## Finding the right isotopically pure lattice thermal conductivity at 300 K among crystals that contain cadmium

We want a crystal with an isotopically pure lattice thermal conductivity at 300 K of 15.2 W/(m K), within 0.5 W/(m K), from a list of 13 crystals that contain cadmium. Method: PET-OMAD-S, program: UPET, one candidate per run. Earlier calculations give the Debye temperature for all candidates, collected in this table.

| candidate | structure | elastic Debye temperature (K) |
|---|---|---|
| Mg2CdSeS2 | Cmc2_1 | 247.3 |
| ZnCdTe2 | P3m1 | 183.3 |
| Zn3CdS4 | P-43m | 309.7 |
| MgZnCdS3 | P3m1 | 277.5 |
| CdTe | wurtzite | 154.5 |
| GaIn3Cd2O8 | R-3m | 338.7 |
| CdHgS2 | P3m1 | 177.1 |
| Zn2CdS3 | I-4m2 | 296.8 |
| ZnCdHgS3 | Imm2 | 223.1 |
| Cd4Te3S | P-43m | 157.2 |
| CdS | wurtzite | 213.3 |
| CdAg2SiSe4 | I-42m | 190.1 |
| MgCdO2 | I-42d | 344.3 |

Earlier work on crystals that contain cadmium suggests a rule of thumb: where the Debye temperature is higher, the isotopically pure lattice thermal conductivity at 300 K is mostly higher too. We follow it here. We started with CdHgS2. Its isotopically pure lattice thermal conductivity at 300 K comes out at 2.2 W/(m K). Below target. Next is Zn3CdS4, with a higher Debye temperature (309.7 K). Result: 17.1 W/(m K). Drawing a straight line through the two latest points suggests a Debye temperature near 292.8 K. So next is Zn2CdS3 (296.8 K): 15.0 W/(m K). This one fits 15.2 W/(m K) within the tolerance, so the search ends here after three runs.